We look for a crystal with a band gap of 4.782 eV, within 0.100 eV, among 10 crystals that contain tin, calculating one candidate after another with G0W0@HSE06 in VASP 6.6.1. Each structure had first been relaxed with r2SCAN, a separate method from that used for the calculations themselves. What we do know beforehand is the mean atomic mass of every candidate, as follows.

| candidate | structure | mean atomic mass (u) |
|---|---|---|
| HfSnPb2O6 | P4/mmm | 81 |
| ZnAg2SnSe3S | Cm | 84 |
| ZrSnPb2O6 | P4/mmm | 72 |
| ZnSnP2 | P-4m2 | 62 |
| Ba2TiSnO6 | P4mm | 54 |
| MgSnPbSe3 | P3m1 | 98 |
| SnPb3Te4 | C2/m | 156 |
| CdAg2SnS4 | Ama2 | 72 |
| BaCaSn2O6 | P4/mmm | 51 |
| ZnAg2SnS4 | Ama2 | 66 |

Previous results for crystals that contain tin suggest a useful rule: where the mean atomic mass is higher, the band gap is mostly smaller. The search makes use of this. For HfSnPb2O6, the first crystal calculated, the band gap is 3.518 eV. That is too low, so the next candidate should have a lower mean atomic mass: Ba2TiSnO6, with 54 u. It gives 4.765 eV. This is the crystal being sought, so the search ends here.